## Finding the share of Sb replaced by Te that gives Al2GaInSb4 (Cm) its wanted maximum gap near the Fermi level

Calculations with PBEsol in VASP 6.6.1 tell us at which share of Sb replaced by Te the maximum gap near the Fermi level of Al2GaInSb4 (Cm) equals 0.321 eV within 0.008 eV. Only the settings 0, 6.25, 12.5 and 25 % are available for a run, and the search stays within them.

The search begins at 12.5 %, which gives 0.299 eV. This is too low, and a single run does not show which way to go. A second run at 25 % gives 0.209 eV. The direction is wrong, so we switch sides and calculate at 6.25 %. The result is 0.323 eV. This lies within the tolerance, so the search stops after three runs. The runs suggest, by interpolation, that exactly 0.321 eV lies at about 6.77 %.